The band gap of Ag2S (Cmcm) as a function of thickness of a film with (010) faces

I looked for the thickness of a film with (010) faces at which Ag2S (Cmcm) has a band gap of 1.071 eV, allowing 0.020 eV either way, and used PBEsol in GPAW for every run. Runs can be done at 3.5, 6.9, 10.4 and 13.9 Å and at no other setting.

At 3.5 Å, the first run gave 2.111 eV.

The first run, made at the limit of the available settings, produced a value that was too high. All remaining candidates therefore lay on one side of it, and of these I took 6.9 Å, which gave 1.532 eV.

The last step went the right way but not far enough, so I went on to 13.9 Å. It gave 1.073 eV.

Since this lies within the tolerance, no further runs were needed. The search took three runs in total.